To find the pressure at which Na2Au2TeSe (P4mm) attains a lattice parameter c of 7.2066 Å, within 0.0030 Å, we performed a series of PBEsol calculations with the unnamed code. Since runs are possible only at 0, 0.5, 1 and 1.5 GPa, the answer is restricted to these values.

We began at 0 GPa, where the calculation yields 7.2487 Å. It is known that pressure usually shortens the lattice parameters. As the current result was too high, this pointed to 1 GPa as the next setting, and the run there gave 7.2051 Å.

This is close enough to the target of 7.2066 Å to fall within the tolerance, which ended the search. Interpolation between the existing runs indicates that exactly 7.2066 Å corresponds to a setting of about 0.966 GPa.